**Identification of a crystal with a given mean nearest-neighbour distance among crystals that contain aluminium**

The question is which of 8 crystals that contain aluminium has a mean nearest-neighbour distance of 2.2593 Å, within 0.0100 Å. The mean nearest-neighbour distance is calculated for one candidate at a time with LDA in CP2K.

The candidates are listed below with their mean atomic mass, which is known beforehand.

| candidate | mean atomic mass (u) |
|---|---|
| Al3In2P4N (R3m) | 45 |
| AlSb2AsTe5 (P3m1) | 109 |
| Ti4AlSiC2 (P-6m2) | 34 |
| AlBBiAs (R3m) | 80 |
| Al5InPN5 (P3m1) | 29 |
| Al2GaB3N6 (P31m) | 20 |
| AlGa2AsN4 (P-4m2) | 37 |
| Al2InN3 (I-4m2) | 35 |

Earlier results for crystals that contain aluminium show that those with a higher mean atomic mass mostly have a larger mean nearest-neighbour distance. This guides the choice of the next candidate. Ti4AlSiC2 is calculated first and gives 2.2414 Å. This is too low, so a crystal with a higher mean atomic mass is taken next: Al2InN3, with a mean atomic mass of 35 u. It gives 1.9310 Å. The result for Al2InN3 moved away from the target, contrary to the rule of thumb, so the mean atomic mass alone does not determine the outcome. The search continues. Being below the target, the result points to a crystal with a higher mean atomic mass. For Al3In2P4N, with 45 u, the calculation gives 2.2639 Å. The result for Al3In2P4N, 2.2639 Å, meets the target of 2.2593 Å. The search ends after three runs.